The task is to find the strain along [001] under uniaxial stress at which GaCuW2O8 (P2) has a volume per atom of 10.580 Å³, to within 0.005 Å³. I use r2SCAN in the unnamed code for the runs. The workflow only runs at a fixed set of settings, so I can choose among -3.6, -2.4, -1.2 and 0 % and no other values.

The run at 0 % comes first and gives 10.687 Å³. At this point the result was too high. It is known that stretching a crystal usually gives it more volume, so the next run used -2.4 % and gave 10.613 Å³. A linear estimate from the last two runs puts the target near -3.5 %, so I run at -3.6 %, the closest setting available. It gives 10.579 Å³. With that, the target is met and no further runs are needed.